Tuning the minimum direct gap of TlBiS2 (R-3m) by pressure

Question: at which pressure does the minimum direct gap of TlBiS2 (R-3m) come to 1.080 eV, within 0.010 eV? I answer it with GLLB-SC calculations in GPAW 26.7.0. The structures were relaxed beforehand with r2SCAN. Only 0, 0.5, 1, 1.5 and 2 GPa can be computed, so I stay with those.

First run, at 0 GPa: 1.267 eV. Since the first run sat at an extreme setting and gave too high a value, only one direction is left to search. The next run used 1 GPa. It gave 1.140 eV. Drawing a straight line through the last two results, I expect the target at about 1.47 GPa. At 1.5 GPa, the nearest setting, the result is 1.079 eV. That is within the tolerance, so I stop here.

Below are all runs, in the order in which I ran them.

```
pressure (GPa)  minimum direct gap (eV)
0                                 1.267
1                                 1.140
1.5                               1.079
```